At which pressure does the lattice parameter a of Al3Pt2 (P-3m1) come to 4.17 Å, within a tolerance of 0.01 Å? Calculations with PET-OMat-S, carried out in UPET, are used to answer this. Runs were possible at 0, 4, 8, 12 and 16 GPa only, and the discussion below is confined to these settings.

The first calculation, at 0 GPa, gives 4.24 Å. At 4 GPa, the calculation gives 4.20 Å. This setting was selected because the preceding value was too high and because pressure usually shortens the lattice parameters. The straight line defined by the last two results crosses the target at roughly 7.0 GPa. The run at 8 GPa, the nearest setting, gives 4.17 Å. This lies within the tolerance, and the search therefore ends after three runs.